This section searches 11 crystals that contain arsenic for a crystal with an effective electron mass of 0.042 mₑ, allowing a deviation of 0.010 mₑ. Calculations with mBJ in VASP are carried out for one candidate after another. Structural relaxation was done separately, with r2SCAN, before the properties were calculated. From earlier calculations, the band gap is known for every candidate. The values are shown below.

\begin{tabular}{lrr}
\hline
candidate & structure & band gap (eV) \\
\hline
InAs & zinc blende & 0.5 \\
CdSnAsP & Cc & 0.7 \\
GaAs & zinc blende & 1.5 \\
Al8Sb6AsP & Amm2 & 1.4 \\
CdGeAs2 & I-42d & 0.6 \\
AlIn3SbAsP2 & Cm & 0.9 \\
AlAs & zinc blende & 2.2 \\
InCdAsS & R3m & 1.2 \\
InAsO4 & Cmmm & 2.1 \\
Al4As3P & R3m & 2.1 \\
Na4HgAs2 & R-3m & 1.7 \\
\hline
\end{tabular}

For crystals that contain arsenic, earlier results show a general trend: where the band gap is larger, the effective electron mass is mostly larger. This trend guides the choice.

The search begins with InAsO4, and the calculation gives 0.285 mₑ. The value exceeds the target. The next choice is CdSnAsP, which has a smaller band gap of 0.7 eV, and the calculation gives 0.071 mₑ. A linear estimate from the last two results suggests a band gap of roughly 0.5 eV. The closest remaining candidate is InAs (0.5 eV), which yields 0.040 mₑ. That result is within the tolerance, so this is the crystal that was sought.